For Bi2Te2S (R-3m), the mean nearest-neighbour distance depends on biaxial strain in the (0001) plane. The aim is a value of 3.0073 Å, within 0.0010 Å. The calculations are done with PBEsol+D3(BJ) in SIESTA. The settings at which a calculation may be performed are restricted to 0, +1.2, +2.4 and +3.6 %.

A first calculation at 0 % gives 2.9878 Å. So far the result was too low. It is known that stretching a crystal usually moves its atoms apart. That pointed to +1.2 % as the next setting. The run gave 2.9971 Å.

A linear estimate from the last two runs points to about +2.5 %. The run at +2.4 % is the nearest possible. Its value is 3.0070 Å. The value is close enough to the target. No further runs are needed.